# Finding the crystal among crystals of two elements with the wanted minimum direct gap

This search goes through 12 crystals of two elements looking for a minimum direct gap of 2.0 eV, within 0.1 eV. We run LDA in Elk 10.4.9 on one candidate at a time. The crystal structures were relaxed beforehand with r2SCAN+rVV10.

The mean atomic mass is already known for every candidate and is listed below.

```
candidate  structure  mean atomic mass (u)
HC             P-3m1                  6.51
Se2C          rutile                 56.65
GeO           P4/nmm                 44.31
PbS             Cmcm                119.63
BaO           P4/nmm                 76.66
WTe2        P6_3/mmc                146.35
BN             P-6m2                 12.41
SnS2       CdI2 type                 60.94
MgS             Cmcm                 28.18
InS             R-3m                 73.44
PbO             Pbcm                111.60
SrO           P4/nmm                 51.81
```

In earlier results for crystals of two elements, those with a higher mean atomic mass have tended to show a smaller minimum direct gap, and we use that to choose the next candidate. Starting with SnS2, we get a minimum direct gap of 1.7 eV. The value is too low, so we went for SrO, which has a lower mean atomic mass of 51.81 u. It gives 3.3 eV. Drawing a straight line through the two latest results, the target should sit at a mean atomic mass of roughly 59.23 u. Among those left, Se2C is nearest at 56.65 u. Its result is 2.1 eV. This is the one we were looking for, found after three runs.